The aim of this search is a band gap of 3.452 eV within 0.100 eV among 16 crystals that contain boron. The band gap of each candidate was calculated individually with r2SCAN+rVV10 in VASP 6.6.1. Before these calculations, I relaxed all structures with rev-vdW-DF2.

The following table lists the mean atomic mass of each candidate, which was known before the search.

| candidate | structure | mean atomic mass (u) |
|---|---|---|
| InB2N3 | Fmm2 | 29.7 |
| Sc2B3N5 | Fmm2 | 19.2 |
| AlB2N3 | P6_3/mcm | 15.1 |
| B2AsN | P-6m2 | 27.6 |
| ScB2N3 | Fmm2 | 18.1 |
| AlBN2 | P-3m1 | 16.5 |
| B3PN2 | C2/m | 15.2 |
| AlB3Sb2N2 | Pmm2 | 41.4 |
| AlBN2 | C2/m | 16.5 |
| AlInBN3 | Cmcm | 32.4 |
| AlInB2N4 | P3m1 | 27.4 |
| AlBN2 | Pmma | 16.5 |
| LiSn2B4 | Amm2 | 41.1 |
| In2B4P3N3 | P3m1 | 34.0 |
| AlInBN3 | P3m1 | 32.4 |
| Al2GaBN4 | Pmm2 | 23.8 |

I picked the next candidate using a trend seen in earlier results for crystals that contain boron, where those with a higher mean atomic mass mostly have a smaller band gap.

The first candidate is AlInBN3 (Cmcm), whose band gap comes out as 1.544 eV. Since the result falls short of the target, the next candidate has a lower mean atomic mass. I took Sc2B3N5 (19.2 u) and obtained 0.894 eV. The result for Sc2B3N5 moved away from the target, contrary to the rule of thumb, so the mean atomic mass is clearly not the only factor. I continued the search from here. To raise the result, I turned to AlB2N3, which has a lower mean atomic mass of 15.1 u. Its result is 3.518 eV. That is within the tolerance of the target, and I stopped the search at this crystal.